## Finding a change in volume per atom match among point defects in crystals that contain sulfur

Goal: among 9 point defects in crystals that contain sulfur, find one with a change in volume per atom of -0.66 %, within 0.10 %. Change in volume per atom is calculated one candidate at a time with PBE+D3(BJ) in VASP.

Distance to the site's neighbours of the candidates, from earlier calculations:

```
candidate    crystal structure                                                                defect  mean distance to neighbours (Å)
Mo4TeS7                     Pm                                                              12.5% Re                           2.4971
GaInSeS                   P3m1                                                                25% As                           2.7317
W2Se3S                    C2/m                                                              8.33% Cl                           2.5097
HfSnSe3S                  P3m1                                            Br-doped, cell of 24 atoms                           2.8838
SnS2                    P6_3mc                                                              6.25% Cl                           2.7533
Mo2TeSe2S                 P3m1  Sb-doped, +1.5% biaxial strain in the (0001) plane, cell of 24 atoms                           2.7788
Zr2TiSe3S3                P3m1                                            Bi-doped, cell of 36 atoms                           2.7604
Hf3Ta2Se4S6               P3m1                                            As-doped, cell of 45 atoms                           2.6735
W2SeS3                    Pmm2                                            Bi-doped, cell of 24 atoms                           2.8741
```

The choice follows a trend seen before in point defects in crystals that contain sulfur. A larger distance to the site's neighbours there mostly means a larger change in volume per atom.

The first crystal calculated is W2Se3S with 8.33% Cl, with a change in volume per atom of -1.06 %.

Result too low. Next candidate As-doped Hf3Ta2Se4S6, distance to the site's neighbours 2.6735 Å, larger than before. Result -0.65 %.

That matches the target of -0.66 %, so this crystal is the answer. Search closed after two runs.